The search covers 13 crystals of space group Immm. Sought: a maximum atomic spin moment of 0.9 μB within 0.1 μB, calculated with r2SCAN in the unnamed code, one candidate per run. Candidates and their mean nearest-neighbour distance from prior calculations:

```
candidate  mean nearest-neighbour distance (Å)
Ga2Co3Sn2                                2.495
Ir3WO8                                   1.961
In5Fe6Pb                                 2.683
Mg2NiO3                                  2.089
Th2MnN3                                  2.137
V3GeS8                                   2.327
BaSrCo6O8                                1.983
Sr2FeO3                                  2.163
Ti3VO8                                   1.932
Ti2CrN3                                  2.076
Ti3WO8                                   1.960
Mg2VO3                                   2.089
CsFeS2                                   2.550
```

Among crystals of space group Immm, those with a larger mean nearest-neighbour distance have mostly had a larger maximum atomic spin moment in earlier results. The choice follows this trend. Starting with Mg2NiO3, the maximum atomic spin moment comes out as 1.6 μB. Since the value is above the target, Ti3VO8 follows, with its smaller mean nearest-neighbour distance of 1.932 Å. It gives 0.9 μB. The target was 0.9 μB, and this crystal meets it. Search stopped after two runs.